## Searching films with (11-20) faces for a target surface energy

Which of 11 films with (11-20) faces has a surface energy of 1.10 J/m², within 0.04 J/m²? We calculate the surface energy for one candidate at a time, with EAM in LAMMPS.

Earlier work gives us the mean nearest-neighbour distance for all candidates. The table collects them.

```
candidate        crystal structure    film  mean nearest-neighbour distance (Å)
AlNi(11-20)                   R-3m   9.5 Å                               2.4684
AlCoAg(11-20)                 P3m1   7.0 Å                               2.5657
NiPd(11-20)                   R-3m   9.3 Å                               2.5571
TiAl(11-20)                WC type   7.2 Å                               2.7558
FeMo2(11-20)             CdI2 type   6.5 Å                               2.6061
AgAu2(11-20)                 P-3m1   7.2 Å                               2.7470
Ni2Pd(11-20)                 P-3m1   6.5 Å                               2.4896
Ag(11-20)                      hcp   8.6 Å                               2.8226
AlAg(11-20)                WC type  10.2 Å                               2.7705
Ni4PdPt2(11-20)                R3m   4.0 Å                               2.5050
FeCo(11-20)                   R-3m   7.4 Å                               2.4625
```

The choice follows a trend from earlier results for films with (11-20) faces: a larger mean nearest-neighbour distance mostly comes with a lower surface energy. Candidate one is Ag(11-20). The calculation gives 1.01 J/m². The value falls short. We choose AlAg(11-20), whose mean nearest-neighbour distance of 2.7705 Å is smaller. The calculation yields 1.12 J/m². So this crystal is the one we want. The search ends.